Using r2SCAN in GPAW, I searched for the thickness of a film with (110) faces that gives GaAs (zinc blende) a minimum direct gap of 1.446 eV, within 0.040 eV. I could only run the calculations at 4, 8, 12.1 and 16.1 Å.

My first run is at 16.1 Å and yields 1.327 eV.

The first run uses the setting at one end of the range and gives a value that is too low. Only settings on one side remain, so 8 Å comes next. It gives 1.683 eV.

I next take 12.1 Å, between 8 Å and 16.1 Å, since the target lies between their results. This gives 1.442 eV.

This falls within the tolerance, so I ended the search.